Screening crystals of four elements for a target minimum direct gap

The target is a minimum direct gap of 3.59 eV, within 0.10 eV. There are 9 crystals of four elements to choose from. Each is calculated in turn with QSGW in VASP 6.6.1. All structures come from an earlier relaxation with r2SCAN.

The table below gives the mean atomic mass of each candidate, which is already known.

```
candidate,mean atomic mass (u)
Ca2TaAlO6 (Fm-3m),38
Sc2ZrPbO6 (R32),48
BaYSe2F (P4/mmm),81
Zr2SiGeO8 (I-4m2),34
Ba2TaAlO6 (Fm-3m),58
Sr2TaAlO6 (Fm-3m),48
La2AlGaO6 (R-3),47
AlGa2Ag3O6 (C2/m),49
AlInAsP (P3m1),62
```

Among crystals of four elements, a higher mean atomic mass mostly goes with a smaller minimum direct gap. This follows from earlier results and guides the search.

We start with Sc2ZrPbO6, which gives 4.44 eV. The result is above the target. The next choice is Ba2TaAlO6, with a higher mean atomic mass of 58 u. It gives 6.33 eV. Against the rule of thumb, Ba2TaAlO6 gives a value further from the target. The mean atomic mass does not tell the whole story. We continue. Since the value is too high, we move to a higher mean atomic mass. The candidate is BaYSe2F (81 u), which gives 3.66 eV. This matches the target of 3.59 eV. The search stops with this crystal.